## The minimum direct gap of GaInAsP (Pm) as we varied the biaxial strain in the (100) plane

We used GPAW 26.7.0 with HSE06@PBE to work out which biaxial strain in the (100) plane gave GaInAsP (Pm) a minimum direct gap of 0.964 eV, allowing 0.010 eV either way. The structures we used had already been relaxed with PBEsol, a different method from the one used here. Only the settings -1.2, 0, +1.2 and +2.4 % are admissible for the calculations.

We opened with a run at -1.2 %. It returned 1.219 eV.
That first run, at the outermost setting, gave a value that was too high. Nothing lay past it, so we went the other way to +1.2 %, and the result was 1.130 eV.
Since the last step had not gone far enough, we went on past it to +2.4 %. That gave 0.966 eV.
That landed within the tolerance, which ended the search.